### Selecting a crystal by its electron affinity from among sheets that contain bromine

We search 8 sheets that contain bromine for one whose electron affinity equals 5.38 eV within 0.06 eV. Each candidate requires a calculation with PBE, carried out in GPAW.

The table below lists the mean nearest-neighbour distance of every candidate, taken from earlier calculations.

| candidate | mean nearest-neighbour distance (Å) |
|---|---|
| GaAgBr4 | 2.61 |
| CoNiBr4 | 2.56 |
| MgCdHg2Br8 | 2.77 |
| Sr3CaCd4Br16 | 2.86 |
| VBiBr6 | 2.60 |
| In2PBr | 2.68 |
| TiCdBr6 | 2.57 |
| Cd2SnBr6 | 2.84 |

Earlier results for sheets that contain bromine show that those with a larger mean nearest-neighbour distance mostly have a smaller electron affinity. This guides the choice of the next candidate.

The calculation for CoNiBr4, the first candidate, yields 5.59 eV. The value is above the target, which points to a larger mean nearest-neighbour distance. Accordingly, VBiBr6 (mean nearest-neighbour distance 2.60 Å) is calculated and gives 5.73 eV. Against expectation, the result for VBiBr6 is further from the target than before. Other factors besides the mean nearest-neighbour distance must play a role. We continue. Since the value lies above the target, In2PBr follows, with its larger mean nearest-neighbour distance of 2.68 Å. It yields 5.34 eV. The result falls within the tolerance, and the search among the crystals stops here after three runs.